Adjustment of strain along [100] under uniaxial stress to reach the required band gap of P2Se3 (P2_1/c)

For P2Se3 (P2_1/c), the strain along [100] under uniaxial stress was sought at which the band gap equalled 0.79 eV to within 0.01 eV. All runs used PBE+D3(BJ) in VASP. The calculations could be set up at -1.2, 0, +1.2 and +2.4 % and at no other settings.

The first run, at 0 %, gave 0.84 eV. This was too high. With only one run, the direction was not yet known, so a second run was made at +1.2 %. It gave 0.79 eV. This was within the tolerance, and the search ended after two runs.